Here is how I searched 11 crystals that contain indium for a band gap of 0.4 eV, within 0.1 eV. The runs used LDA in CP2K, one candidate at a time. The structures were relaxed first, with r2SCAN. These calculations used them as they were.

For guidance I used the mean atomic mass, which is known for all of them:

| candidate | mean atomic mass (u) |
|---|---|
| Al3In3Sb5As (Pmm2) | 92.4 |
| Sc4AlIn3N8 (Pm) | 41.5 |
| AlGa2InP4 (P3m1) | 50.6 |
| AlIn3N4 (Pm) | 53.4 |
| GaInN2 (Pmc2_1) | 53.1 |
| YIn3 (Cu3Au type) | 108.3 |
| V2In (I4/mmm) | 72.2 |
| Mg3Sc2Al3InO12 (Cm) | 26.2 |
| Al2GaIn5Sb2P6 (Pm) | 70.4 |
| InAlN2 (P3m1) | 42.5 |
| InBP2 (P3m1) | 46.9 |

I chose by mean atomic mass. In earlier results for crystals that contain indium, crystals with a higher mean atomic mass mostly have a smaller band gap.

The first candidate was Al3In3Sb5As. Its band gap came out at 0.2 eV. Too low. Next was V2In, with a lower mean atomic mass of 72.2 u. The result was 0.0 eV. V2In went the wrong way, despite the rule of thumb. Mean atomic mass clearly isn't the whole story. The search continued. We are below the target, so we move to Al2GaIn5Sb2P6, with a lower mean atomic mass of 70.4 u. Its result is 0.0 eV. The value was too low, so the next candidate needed a lower mean atomic mass. GaInN2 has 53.1 u. Its result was 0.5 eV. That matches 0.4 eV within the tolerance. This is the one. It took four runs.